To find the biaxial strain in the (0001) plane that brings the minimum direct gap of InS (P-6m2) to 0.583 eV (within 0.050 eV), I ran a series of PBE+D3(BJ) calculations in VASP 6.6.1. Runs are only possible at -1.5, 0, +1.5 and +3 %, so I'll stick to those.

At −1.5 % the first calculation gives 1.020 eV. With the first run placed at one end of the range of settings and its result too high, all remaining candidates lie on a single side. Among them, 0 % comes next, and it gives 0.749 eV. From a linear estimate on the last two runs, the target should be at about +0.9 %. I went with +1.5 %, the nearest option, and it gives 0.479 eV. So the search ends without a match. The neighbours 0 % and +1.5 % straddle 0.583 eV, and neither is close enough. I would report +1.5 %, which gave 0.479 eV, and note that a linear estimate places the target near +0.9 %.